**Dependence of the mean nearest-neighbour distance of LuTaO4 (P-4m2) on the pressure**

Calculations with PBE, performed in CP2K, are used to find the pressure at which LuTaO4 (P-4m2) has a mean nearest-neighbour distance of 2.0721 Å, allowing a deviation of 0.0005 Å. Calculations are available only at the settings 0, 5, 10 and 15 GPa.

A first calculation at 15 GPa gives a value of 2.0625 Å. At this stage the value was too low. It is known that pressure usually brings the atoms closer together. The search therefore turned to 5 GPa, and the result was 2.0702 Å. The last step went in the right direction but not far enough, so the next run is made further on, at 0 GPa. It gives 2.0723 Å. This is close enough to the target of 2.0721 Å, and the search stops. If the results are interpolated, the setting that gives exactly 2.0721 Å is about 0.48 GPa.

The complete sequence of runs is shown in the table that follows, from first to last.

| pressure (GPa) | mean nearest-neighbour distance (Å) |
|---|---|
| 15 | 2.0625 |
| 5 | 2.0702 |
| 0 | 2.0723 |